Among 10 crystals that contain antimony, one with an effective electron mass of 0.09 mₑ within 0.01 mₑ is sought. The calculations use r2SCAN in the unnamed code, one candidate at a time.

From earlier calculations, minimum direct gap is already known for each candidate:

| candidate | structure | minimum direct gap (eV) |
|---|---|---|
| Ga4GeSb2Se | I-42m | 0.3 |
| ScPb2SbO6 | Fm-3m | 3.3 |
| Al5Sb2P3 | R3m | 0.9 |
| GaAlSb2 | Pmn2_1 | 0.8 |
| Al3GaSb2AsP | Pm | 1.1 |
| AlGaIn2Sb3As | Cm | 0.4 |
| Mg2Sb3AsO12 | Cmm2 | 1.9 |
| Al2Ga2SbAs3 | Amm2 | 0.5 |
| GaB2SbP2 | P3m1 | 0.6 |
| AlIn4Sb5 | R3m | 0.3 |

Guiding the choice is a rule from earlier results for crystals that contain antimony: a larger minimum direct gap mostly comes with a larger effective electron mass.

The first candidate is AlIn4Sb5, with an effective electron mass of 0.02 mₑ.

Since the result is too low, GaAlSb2 is chosen next for its larger minimum direct gap of 0.8 eV, and it gives 0.16 mₑ.

Joining the last two results by a straight line gives a minimum direct gap of about 0.6 eV. GaB2SbP2, with 0.6 eV, is nearest among those left and yields 0.33 mₑ.

The result for GaB2SbP2 moved away from the target, against the rule of thumb, so minimum direct gap is not all that counts. The search goes on. Since the result is above the target, AlGaIn2Sb3As is chosen next for its smaller minimum direct gap of 0.4 eV. Its result is 0.04 mₑ.

From the last two results, a straight line points to a minimum direct gap of about 0.4 eV. Closest to that is Al2Ga2SbAs3, with 0.5 eV, which gives 0.09 mₑ.

Here the result is within the tolerance around the target 0.09 mₑ, so this is the crystal sought.